The question here is at which shear strain between [100] and [010] the effective hole mass of CaZnSi2O6 (C2/c) reaches 2.403 mₑ, within 0.003 mₑ. We answer it with calculations using PBEsol in the unnamed plane-wave code. Results can be looked up for the settings 0, +0.75, +1.5 and +2.25 %, but not for any intermediate setting.

The search begins with a run at +1.5 %. The result is 2.448 mₑ. That is too high, and one run alone does not show which way to go, so a second run is made at +0.75 %. It gives 2.409 mₑ. That moved in the right direction but fell short, so we go on to 0 % and get 2.394 mₑ. For the settings available, 2.403 mₑ cannot be hit. It lies between the results of the neighbouring settings 0 % and +0.75 %, and neither is within the tolerance. The nearest result is 2.409 mₑ, from +0.75 %. Drawing a straight line between the two gives about +0.45 % for the target.